Mg3ZnO4 (P4/mmm): setting the band gap by way of the pressure

Using WC in FLEUR, we look for the pressure that brings the band gap of Mg3ZnO4 (P4/mmm) to 2.75 eV, within 0.03 eV. The geometries used here come from an earlier relaxation with PBEsol. Keep in mind, though, that runs are possible at 0, 5, 10 and 20 GPa and nowhere in between.

Beginning at 0 GPa, the result is 2.60 eV. An extreme setting was tried first, and its value is too low. The search therefore moves to the remaining side, starting with 5 GPa, which yields 2.76 eV. That is close enough, and with two runs made the search is finished.